Which pressure gives the wanted volume per atom for SrTiO3 (I4/mcm)

This search looks for the pressure that gives SrTiO3 (I4/mcm) a volume per atom of 11.67 Å³. The tolerance is 0.02 Å³. Each run uses PBEsol in the unnamed plane-wave code. The search is limited to -2, -1, 0, 0.3, 0.7, 1.5, 3, 5, 7.5 and 10 GPa. Runs cannot be made at any other setting.

The opening run uses 0 GPa. It yields 11.76 Å³. The value so far is too high. It is known that pressure lowers the volume per atom. The next setting is therefore 0.7 GPa. It gives 11.71 Å³. A linear estimate from the last two runs points to about 1.26 GPa. The closest setting that can be used is 1.5 GPa. The result there is 11.66 Å³. That is close enough to 11.67 Å³. No further runs are needed.